The question is at which biaxial strain in the (001) plane the phonon-limited electron mobility at 300 K of AlBN2 (P-4m2) comes to 399 cm²/(V s) to within 30 cm²/(V s). It is answered by calculations with PBEsol in Quantum ESPRESSO. Mobilities combine HSE06 bands (VASP) with GGA electron–phonon couplings (Quantum ESPRESSO). Calculations can be carried out at the following settings only: 0, +1.5, +3 and +4.5 %.

The first run is made at 0 % and gives 661 cm²/(V s). The first run used an end setting of the range and its result was too high, so only settings on one side remain. The next is +3 %, which gives 489 cm²/(V s). On a linear estimate the target lies at about +4.6 %. Of the settings available, +4.5 % is nearest. It gives 340 cm²/(V s). The search ends without a match. Settings +3 % and +4.5 % are adjacent, and their results bracket the target of 399 cm²/(V s), yet both fall outside the tolerance. The closest is +4.5 %, giving 340 cm²/(V s). Linear interpolation between them places the target at about +3.9 %.